### Finding the pressure that gives Al2Ru (Fddd) the wanted Grüneisen parameter

This memo describes a search for the pressure at which Al2Ru (Fddd) has a Grüneisen parameter of 1.666, within 0.004. Each run is a calculation with PBEsol in Quantum ESPRESSO 7.5. Calculations can be run only at the following settings: 0, 2, 4 and 8 GPa.

We start at 2 GPa, which gives 1.645. The result is too low. To see which way to move, a second run is made at 8 GPa, giving 1.583. The straight line through the last two points crosses the target at about 0.0 GPa. Running at 0 GPa, the closest available setting, gives 1.667. The value falls within the tolerance of the target, which completes the search in three runs.